## Screening crystals of three elements for a target volume per atom

One by one, 8 crystals of three elements can be calculated with vdW-DF-cx in SIESTA 5.4.2. The question is which of them has a volume per atom of 13.05 Å³, within 0.40 Å³. The following table lists the known mean atomic mass of each candidate.

| candidate | mean atomic mass (u) |
|---|---|
| NbSeS (P-3m1) | 67.98 |
| NbPI (P-6m2) | 83.59 |
| Mg3Sb2P4 (P-43m) | 48.93 |
| BaTaO3 (cubic perovskite) | 73.26 |
| ZrTiGe (Cmcm) | 70.57 |
| GaCuO2 (P6_3/mmc) | 41.32 |
| GaAgO2 (R-3m) | 52.40 |
| Sc5InN6 (C2/m) | 35.30 |

Within crystals of three elements, earlier results link a higher mean atomic mass to a larger volume per atom in most cases. That link steers the choice. For NbPI, the first candidate, the result is 22.41 Å³. That is too high, so the next candidate should have a lower mean atomic mass: GaAgO2, at 52.40 u. It gives 12.24 Å³. The result lies below the target. We move to a crystal with a higher mean atomic mass, NbSeS (67.98 u), and get 20.23 Å³. The search ends without a match. Going by the results so far and the rule that steered the search, the crystal sought should have a mean atomic mass between 52.40 u and 67.98 u, yet none of the untried candidates falls in that range. The closest result came from GaAgO2, at 12.24 Å³.